We looked for the pressure that brings the mean nearest-neighbour distance of Ba2NbBiO6 (P4/mmm) to 2.221 Å, with a tolerance of 0.002 Å, using PBEsol in the unnamed plane-wave code. The calculations could be done at 0, 2.5, 5, 7.5 and 10 GPa only.

At 0 GPa, the result is 2.242 Å. Since pressure usually brings the atoms closer together and our value was too high, it made sense to try 2.5 GPa next. That run gave 2.231 Å. Following a straight line through the two latest points, the target should be at roughly 4.8 GPa. At 5 GPa, the closest setting available, we get 2.220 Å. That lies within the tolerance of the target, so no more runs are needed.